**A search of crystals that contain germanium for a given longitudinal speed of sound**

Which of 11 crystals that contain germanium has a longitudinal speed of sound of 4.1 km/s, within 0.1 km/s? The longitudinal speed of sound is calculated for one candidate at a time with PET-OMat-S in UPET.

Earlier calculations give the mean nearest-neighbour distance for every candidate, as the following table shows.

```
candidate,mean nearest-neighbour distance (Å)
GaNi4Ge3 (Im-3m),2.56
Ga4Co6Ge3Sn (C2),2.43
NiRuSiGe (P2_1),2.39
Li2MoGeO6 (R-3),1.93
Si7Ge3SnC (Cm),2.26
Ge2SnN4 (R3m),2.00
CsGeI2Cl (Pmmm),3.09
InNi4Ge3 (Im-3m),2.62
CuGeTeS (R3m),2.62
AlNi4Ge3 (Im-3m),2.54
Zn2CuAuGe2 (R3m),2.52
```

In earlier results for crystals that contain germanium, those with a larger mean nearest-neighbour distance mostly had a lower longitudinal speed of sound. This trend is used to decide which candidate to try next. Candidate 1 is CuGeTeS, giving 3.8 km/s. The value is too low. We move to a smaller mean nearest-neighbour distance and take GaNi4Ge3 (2.56 Å), which gives 4.2 km/s. The deviation is within the tolerance. The crystal sought has therefore been found after two runs.